Calculations with PBEsol in GPAW 26.7.0 are used to search 11 crystals of space group I4mm that contain oxygen for one with an effective hole mass of 0.663 mₑ, within 0.010 mₑ. Only one candidate is calculated at a time. The following values of the minimum direct gap are available from earlier calculations.

<table>
<tr><th>candidate</th><th>minimum direct gap (eV)</th></tr>
<tr><td>SrTi2PbO6</td><td>2.06</td></tr>
<tr><td>ZrSnPb2O6</td><td>2.57</td></tr>
<tr><td>ZrTiGe2O6</td><td>2.54</td></tr>
<tr><td>ZrTiSn2O6</td><td>2.24</td></tr>
<tr><td>Ca4SbPO</td><td>1.25</td></tr>
<tr><td>HfTiPb2O6</td><td>2.59</td></tr>
<tr><td>ZrHfPb2O6</td><td>2.53</td></tr>
<tr><td>TiSnPb2O6</td><td>2.59</td></tr>
<tr><td>HfSnPb2O6</td><td>2.62</td></tr>
<tr><td>Ca4BiSbO</td><td>1.10</td></tr>
<tr><td>Ca4SbAsO</td><td>1.25</td></tr>
</table>

For crystals of space group I4mm that contain oxygen, earlier results indicate that the effective hole mass is mostly larger where the minimum direct gap is larger. This trend is used in choosing the next candidate.

1. The first candidate is HfTiPb2O6, and its effective hole mass is found to be 0.501 mₑ.
2. The value lies below the target. A candidate with a larger minimum direct gap is therefore needed, and HfSnPb2O6, with 2.62 eV, is calculated, giving 0.661 mₑ.

The search is concluded here, as this crystal gives the required value.